The task in this exercise is to find the thickness of a film with (110) faces that brings the density of states near the Fermi level of Mo (bcc) to 0.934 states/eV per atom, to within 0.010 states/eV per atom, using LDA as implemented in Quantum ESPRESSO. Calculations are available only at the following settings: 4.4, 8.8, 13.2 and 17.6 Å.

Starting at 13.2 Å, the calculation yields 0.824 states/eV per atom. One run cannot show whether to increase or decrease the setting, and the value is too low. At 8.8 Å we obtain 0.939 states/eV per atom. We have reached the target of 0.934 states/eV per atom within the tolerance, so we stop.